ZrTiGe (Cmcm): adjusting biaxial strain in the (001) plane to reach a prescribed mean nearest-neighbour distance

Calculations with PBEsol, performed in VASP, are used to determine the biaxial strain in the (001) plane at which the mean nearest-neighbour distance of ZrTiGe (Cmcm) equals 2.64 Å to within 0.01 Å. Calculations are available only at the following settings: -2.4, -1.2, 0, +1.2 and +2.4 %.

A first calculation is made at −2.4 % and returns 2.62 Å. The result up to this point is too low. Given that stretching a crystal usually moves its atoms apart, the setting −1.2 % is examined next. It gives 2.64 Å. This value satisfies the tolerance, and the search therefore ends.